To find which of 11 crystals that contain carbon reaches a band gap of 4.43 eV (within 0.09 eV), I calculated candidates one after the other using GFN1-xTB in tblite. Here is the volume per atom for each candidate, taken from earlier calculations:

```
candidate          volume per atom (Å³)
Si3PbC4 (P-43m)                   12.42
TaSi4Ge4C (Imm2)                  19.82
Si5Ge4C (I-4m2)                   20.13
ZrSi5C6 (P31m)                    11.99
Si8GeSn2C5 (Cm)                   15.69
GeC7 (P-43m)                       7.13
Si5Ge2SnC4 (P3m1)                 15.06
TaSi4C5 (Imm2)                    11.79
Si4SnC5 (Imm2)                    11.61
GeC3 (Imm2)                        8.79
SiC3 (Imm2)                        8.35
```

Earlier results for crystals that contain carbon show that those with a larger volume per atom mostly have a smaller band gap, so I used that to guide the choice.

1. First up was TaSi4C5, with a result of 0.00 eV.
2. The value was below the target. Going to a smaller volume per atom meant GeC7, at 7.13 Å³, which gave 4.48 eV.

This one fits, and the search ended after two runs.